This search covered 10 crystals of three elements and sought an effective hole mass of 1.2 mₑ, within 0.1 mₑ. Each candidate was calculated individually with PBEsol using GPAW. The following table lists the candidates together with their minimum direct gap, taken from earlier calculations.

| candidate | minimum direct gap (eV) |
|---|---|
| Au3PS3 (R3c) | 1.6 |
| KPO3 (R3m) | 3.3 |
| Cu4SO (P-43m) | 1.2 |
| CsCd4P3 (P4/mmm) | 0.4 |
| Tl3GeF7 (P4/mbm) | 3.4 |
| HfSn3O8 (P2) | 2.3 |
| Ag3AsO3 (R3c) | 2.1 |
| AlAgSe2 (I-42d) | 1.1 |
| YAlSe3 (R32) | 1.2 |
| CaZn5O6 (R3) | 1.1 |

The selection relied on a trend observed earlier for crystals of three elements: where the minimum direct gap was larger, the effective hole mass was mostly larger as well.

1. The first candidate was KPO3, with a calculated effective hole mass of 2.9 mₑ.
2. Since the value exceeded the target, the next candidate was chosen with a smaller minimum direct gap. The calculation for Au3PS3 (1.6 eV) yielded 1.0 mₑ.
3. A linear estimate from the last two results indicated a minimum direct gap of about 1.8 eV. The nearest remaining candidate, Ag3AsO3 (2.1 eV), yielded 1.2 mₑ.

The search among crystals ended here, as this candidate matched the target within the tolerance.